## Searching sheets that contain tin for a target electron affinity

Among 9 sheets that contain tin, you look for an electron affinity of 2.716 eV, with a tolerance of 0.080 eV. The calculations run one by one in GPAW with HSE06@PBE. Before these calculations, another method, r2SCAN+rVV10, relaxed the structures. The table below lists the band gap of each candidate, taken from earlier calculations.

```
candidate           form  band gap (eV)
GeSnS3      single layer            2.7
GeSnSb4Te8      2 layers            0.7
SnBiSbTe4       2 layers            0.7
SnPS3       single layer            2.3
NbSn2BiO6   single layer            3.9
GeSnBi4Te8      2 layers            1.0
SnPHO3      single layer            5.1
GeSnSeS         2 layers            1.3
Sn2TeSe     single layer            1.3
```

Among sheets that contain tin, those with a larger band gap mostly have a smaller electron affinity in earlier results, and this guides our choice.

The search begins with SnBiSbTe4. The calculation yields an electron affinity of 4.192 eV. Too high, so you choose NbSn2BiO6, whose band gap is larger at 3.9 eV. The calculation gives 2.124 eV. Joining the last two results by a straight line, you expect the target at a band gap of about 3.0 eV. You pick GeSnS3, at 2.7 eV, and get 3.402 eV. After three runs, the search stops. The results and the search rule put the band gap of the wanted crystal between 2.7 eV and 3.9 eV. No untried candidate falls in this window, so the search returns no crystal. Of all results, NbSn2BiO6 comes closest, with 2.124 eV.